To find a crystal among 11 crystals with the rock-salt structure with a minimum direct gap of 5.68 eV, within 0.20 eV, the candidates were calculated one by one with PW91, using FLEUR MaX-R8.1. Relaxation of the crystal structures had been carried out beforehand with PBEsol.

Each candidate's mean atomic mass was available in advance and is shown in the table below.

\begin{tabular}{lr}
\hline
candidate & mean atomic mass (u) \\
\hline
AlN & 20.49 \\
CsCl & 84.18 \\
PbTe & 167.40 \\
GeTe & 100.11 \\
MgSe & 51.64 \\
SrS & 59.84 \\
PbS & 119.63 \\
CaTe & 83.84 \\
CsI & 129.91 \\
RbCl & 60.46 \\
PbSe & 143.09 \\
\hline
\end{tabular}

In selecting candidates, I relied on the trend found earlier for crystals with the rock-salt structure: those with a higher mean atomic mass mostly showed a smaller minimum direct gap.

1. The first candidate was RbCl, whose minimum direct gap came out as 5.08 eV.
2. To bring the value up, the search moved to a lower mean atomic mass: MgSe, with 51.64 u, gave 2.62 eV.
3. The result for MgSe moved away from the target, against the rule of thumb, which showed that the mean atomic mass was not all that mattered. The search was continued. As the result lay below the target, AlN was taken next for its lower mean atomic mass of 20.49 u, and it gave 5.71 eV.

The search therefore ended with this crystal, which came within the tolerance of the target.